Matching a wanted band gap within crystals that contain chlorine

We search 11 crystals that contain chlorine for a band gap of 5.50 eV, allowing 0.20 eV. The band gap of each candidate is computed separately with PBEsol+D3(BJ) in GPAW. Before these calculations, all structures were relaxed with a different method, PBEsol. The known mean atomic mass of all candidates is listed in the following table.

| candidate | structure | mean atomic mass (u) |
|---|---|---|
| Cs2LaAgCl6 | Fm-3m | 73 |
| Cs3Bi2Cl9 | P321 | 81 |
| Ba2AuClO2 | R-3m | 90 |
| BaCSNCl | P2_1/m | 46 |
| CsSnCl3 | cubic perovskite | 72 |
| IClO | R-3 | 59 |
| Cs3As2Cl9 | P-3m1 | 62 |
| Cs2GeSnCl6 | P4/mmm | 67 |
| AlCuCl4 | P-42c | 39 |
| Li5BrCl4 | Immm | 26 |
| KClO3 | P2_1/m | 25 |

In earlier results for crystals that contain chlorine, the mean atomic mass and the band gap mostly moved in opposite directions, with a higher mean atomic mass matching a smaller band gap. This informs which candidate comes next. The first candidate is Cs3Bi2Cl9, and its band gap comes out as 2.95 eV. This is too low, so the next candidate has a lower mean atomic mass: BaCSNCl, with 46 u. It gives 3.91 eV. To raise the value, the next candidate has a lower mean atomic mass. This is Li5BrCl4 at 26 u, giving 5.48 eV. That meets the target of 5.50 eV within the tolerance. The search ends here, after three runs.